What strain along [110] under uniaxial stress brings the mean nearest-neighbour distance of Ba4ScTa2SbO12 (P4/mmm) to 2.1671 Å, within 0.0007 Å? This was settled by calculations with PBEsol, using the unnamed plane-wave code. Only -2, -1, 0, +1 and +2 % are available as settings for these runs.

The search was started at 0 %, where 2.1798 Å was obtained. So far the value is too high. The next setting, −2 %, was picked on the side indicated by the fact that stretching a crystal usually moves its atoms apart, and it gave 2.1673 Å. This lies within the tolerance, and the search was stopped after two runs.